# Cd4Hg4SeS7 (Pm): dependence of the volume per atom on biaxial strain in the (001) plane

Target: a volume per atom of 25.661 Å³ (tolerance 0.020 Å³) for Cd4Hg4SeS7 (Pm), adjusted through the biaxial strain in the (001) plane. Method: PBEsol, Quantum ESPRESSO. Calculations are available only at -0.5, 0, +0.5 and +1 %.

The search starts at 0 %, with a result of 25.552 Å³. The result is too low. The side of the next step is fixed by the fact that stretching a crystal usually gives it more volume, and the run at +1 % gave 25.766 Å³.

A straight line through the last two runs reaches the target at about +0.51 %. The nearest available setting is +0.5 %, which gives 25.659 Å³. The deviation from the target of 25.661 Å³ is within the tolerance, and the search ends after three runs.